# ZnS (P6_3mc): adjusting thickness of a film with (10-10) faces to reach a set ionisation energy

The question was at which thickness of a film with (10-10) faces the ionisation energy of ZnS (P6_3mc) reaches 5.843 eV, within 0.006 eV. We answered it with PBE calculations in GPAW. The possible settings were 6.7, 10, 13.3 and 16.7 Å, and runs were restricted to these.

We started at 13.3 Å, which gave 5.822 eV. The value was below the target. Since the direction was not yet known, we tried 10 Å next and got 5.843 eV. With that, the target was met and the search was closed.